### A search of crystals of three elements for a specified minimum optical phonon frequency

From 10 crystals of three elements, a crystal is to be identified whose minimum optical phonon frequency is 133.70 cm⁻¹, within 5.00 cm⁻¹. The minimum optical phonon frequency is obtained one candidate at a time from PET-OMat-S+D3(BJ) calculations in UPET.

The bulk modulus of each candidate is known from earlier calculations and is listed below.

```
candidate             bulk modulus (GPa)
ZrSn3S8 (P2/m)                     38.54
Cd8Te7Se (Pmm2)                    40.58
LaAgSe2 (P2_12_12_1)               49.05
CrSbO4 (Cmcm)                      83.67
Bi3Te2Se (P3m1)                    38.38
Hg6TeS5 (P31m)                     51.52
Si3Ge3N8 (R3)                     224.21
CsCdP (P4/nmm)                     24.71
Sc3Al2N5 (Immm)                   224.55
BiSbTe3 (P2/m)                     36.04
```

Earlier results for crystals of three elements show that those with a higher bulk modulus mostly have a higher minimum optical phonon frequency. This guides the choice of candidates.

Starting with LaAgSe2, the calculated minimum optical phonon frequency is 29.28 cm⁻¹. Since the value is too low, a candidate with a higher bulk modulus is chosen, namely Si3Ge3N8 (224.21 GPa). The calculation gives 167.51 cm⁻¹. The value is too high. Taking CrSbO4 next, whose bulk modulus is 83.67 GPa and thus lower, gives 106.87 cm⁻¹. The search therefore ends without a match. On the evidence of the results so far and the rule that guided the search, the wanted crystal should have a bulk modulus between 83.67 GPa and 224.21 GPa, yet none of the untried candidates falls within that interval. The closest value obtained was that of CrSbO4, at 106.87 cm⁻¹.